The band gap of crystals with the wurtzite structure: selecting a candidate with a desired value

Among 11 crystals with the wurtzite structure, a crystal is sought with a band gap of 5.345 eV, within a tolerance of 0.100 eV. The band gap of each candidate is calculated in turn with rVV10, using Quantum ESPRESSO.

The following table lists the candidates together with their known mean atomic mass.

```
candidate	mean atomic mass (u)
HgSe	140
GaAs	72
CdSe	96
SiC	20
ZnSe	72
GeTe	100
GaSb	96
BN	12
AlAs	51
WN	99
InN	64
```

In earlier results for crystals with the wurtzite structure, the mean atomic mass and the band gap mostly move in opposite directions, those with a higher mean atomic mass having a smaller band gap. This serves as a guide to the choice.

The first calculation, for SiC, gives a band gap of 2.488 eV.

The result lies below the target. A candidate with a lower mean atomic mass is therefore selected, namely BN, at 12 u, and its calculation yields 5.405 eV.

The result matches the target of 5.345 eV, so this crystal is the one sought.